The aim is to find the pressure at which the lattice parameter c of Cs2MnAuCl6 (P-3m1) reaches 5.8751 Å, to within 0.0200 Å. Calculations with PBE in Quantum ESPRESSO are used for this. Runs can be performed only at 0, 2, 4, 6 and 8 GPa.

The search starts at 0 GPa, which gives 6.3742 Å. 2 GPa is chosen next because the value is too high and pressure usually shortens the lattice parameters. It gives 6.1803 Å.

From the last two runs, a linear estimate places the target at roughly 5.1 GPa. The run at 6 GPa, the nearest setting, yields 5.9540 Å. By a linear estimate the target lies at about 7.4 GPa. The nearest setting is 8 GPa, and it returns 5.8743 Å. The result is close enough to the target, and no further runs are needed.